At which share of As replaced by S does the maximum gap near the Fermi level of AlGa2As3 (Cm) reach 0.86 eV, within 0.04 eV? r2SCAN+D3(BJ) calculations in GPAW are used to find out. Structure relaxation had been done beforehand with PBEsol. The accessible settings are limited to 0, 4.17, 8.33 and 16.67 %.

The search begins at 16.67 %, with a result of 0.42 eV. At the end of the range, the first run fell short of the target. That leaves the settings on one side only. With 8.33 %, the result is 0.88 eV. That matches the target of 0.86 eV within the tolerance, and the search stops here. The interpolated setting for exactly 0.86 eV is about 8.69 %.